We want to find, among 14 films that contain tellurium, one with an ionisation energy of 5.161 eV, give or take 0.040 eV. Candidates are calculated one after another with LDA in SIESTA. The crystal structures were relaxed beforehand with PBE. The table below lists the band gap for each candidate, taken from earlier calculations.

```
candidate	crystal structure	film	band gap (eV)
HgTe(10-10)	P3_221	11.0 Å	1.0
SnTe(110)	rock salt	9.0 Å	0.6
ZnCd4Te5(100)	Imm2	6.9 Å	1.6
ZnHg2Te2Se(100)	I-4m2	9.0 Å	0.8
Zn2Hg3Te3Se2(11-20)	R3m	4.5 Å	1.9
Zn2TeSe(11-20)	–	8 Å, Te at the surface	2.2
SnPbTeSe(11-20)	R3m	6.7 Å	0.5
ZnTe(11-20)	wurtzite	6.5 Å	2.3
InAuTe2(11-20)	P3m1	9.3 Å	0.9
PtTeSe(11-20)	P3m1	3.9 Å	0.6
Pb6Te2SeS3(110)	P2/m	3.8 Å	0.3
Zn5TeSe4(100)	I-4m2	8.3 Å	1.7
MgCd3HgTe5(100)	Imm2	9.4 Å	1.3
Bi2Sb2Te5Se(010)	Cm	6.4 Å	0.4
```

Earlier results for films that contain tellurium show that those with a larger band gap mostly have a higher ionisation energy, which guides the choice.

For HgTe(10-10), the first candidate, the calculated ionisation energy is 5.362 eV.

The result is too high. Choosing a smaller band gap, we take SnTe(110), whose band gap is 0.6 eV, and get 4.722 eV.

The linear estimate from the last two results is a band gap of about 0.9 eV. The closest remaining candidate is InAuTe2(11-20), at 0.9 eV, which gives 5.142 eV.

That makes this the crystal we were after, and the search is complete.